### Finding the biaxial strain in the (10-10) plane at which SiC (R3m) reaches the wanted density

For SiC (R3m), the aim is to find the biaxial strain in the (10-10) plane at which the density becomes 3.088 g/cm³, within 0.006 g/cm³. This was done with PET-OMat-S, using UPET. I should say that runs are possible at -0.8, 0, +0.8 and +1.6 % and at nothing in between.

The first run was at 0 %, with a result of 3.175 g/cm³. Up to now the value is too high. It is known that stretching a crystal usually lowers its density. Following that, the search moves on to +1.6 %, where the result is 3.091 g/cm³. That meets the target within the tolerance, so there was no need to go further. In all, the search used two runs.